The question is at which biaxial strain in the (100) plane the volume per atom of In3AsP2 (I-4m2) reaches 27.285 Å³, within 0.050 Å³. This can be answered with calculations using GFN1-xTB in tblite 0.8.0. The set of settings is fixed at -1.6, -0.8, 0, +0.8 and +1.6 %, and runs outside that set are not possible.

At 0 % the result is 27.046 Å³. The value so far is too low. Since stretching a crystal usually gives it more volume, the next setting to try is +1.6 %, which gives 27.514 Å³.

A linear estimate based on the last two runs suggests +0.82 %. The closest setting is +0.8 %, and the calculation there gives 27.274 Å³. That is within tolerance of the target, so the search stops here.